Finding the biaxial strain in the (001) plane that gives Al2AsP (P-4m2) a chosen mean nearest-neighbour distance

We look for the biaxial strain in the (001) plane at which the mean nearest-neighbour distance of Al2AsP (P-4m2) reaches 2.4123 Å within 0.0010 Å, and answer this with PET-MAD-S 1.6 calculations in UPET. The available settings are -1, 0, +1 and +2 %, and no others.

Our first run uses 0 % and returns 2.4040 Å. The value so far is too low. Since stretching a crystal usually moves its atoms apart, the next run moves to +2 %, which gives 2.4214 Å.

A linear estimate from the last two runs places the target near +1.0 %. We run at +1 %, the closest setting available, and obtain 2.4126 Å. This lies within the tolerance of the target, so the search ends.